Goal: find the share of Te replaced by S at which MoTe2 (P6_3/mmc) has a lattice parameter c of 13.410 Å within 0.090 Å, using r2SCAN+rVV10 calculations in the unnamed plane-wave code. Sampling is restricted to 0, 37.5, 62.5, 87.5 and 100 %, with nothing in between.

At 0 %, the first run gives 14.179 Å. With the first run at a limit of the range and its value too high, the remaining choices all lie on one side. The run at 37.5 % yields 13.903 Å. That step went the right way but not far enough, so 62.5 % is next. It gives 13.452 Å. The target of 13.410 Å is met within the tolerance, and the search is complete after three runs.